To locate the strain along [0001] under uniaxial stress that brings the band gap of MoSe2 (R3m) to 1.07 eV (tolerance 0.01 eV), we carried out a series of vdW-DF-cx calculations with SIESTA 5.4.2. The crystal structures had previously been relaxed with HSE06+D3. Calculations are available only at the following settings: -2, -1, 0, +1 and +2 %.

The first run, at 0 %, gives 0.97 eV. This lies below the target. A second run at −1 %, needed to determine the direction of change, yields 0.92 eV. A linear estimate from the last two results places the target near +2.0 %. At the closest available setting, +2 %, we obtain 1.07 eV. The result is within the tolerance, so no further runs were required.